At what pressure does the volume per atom of Sc3Si2N3O4 (I-4m2) come to 9.387 Å³, within a tolerance of 0.020 Å³? This is settled by calculations at the r2SCAN level in VASP 6.6.1. Calculations are, however, available only at 0, 2.5, 5, 7.5 and 10 GPa, so the answer must be drawn from these settings alone.

A first calculation at 0 GPa produces 9.470 Å³. Because pressure lowers the volume per atom, a value that is too high indicates which side of the range to explore. The next run, at 2.5 GPa, yields 9.379 Å³. The result lies within the tolerance, so no further runs are needed. The runs, interpolated, suggest that 9.387 Å³ itself corresponds to approximately 2.28 GPa.